Our task is to find the share of Al replaced by Ga at which AlBPN (P3m1) has a mean nearest-neighbour distance of 1.786 Å, within 0.001 Å. Calculations with PBE, run in VASP, will answer it. The choice is restricted to 0, 33.3, 66.7 and 100 %, since these are the only settings at which a run can be made.

The search opens with a run at 33.3 %, which gives 1.780 Å. The value is too low, but from one run we cannot tell the direction. So we try 100 %, which gives 1.786 Å. This is within the tolerance, and the search ends here after two runs.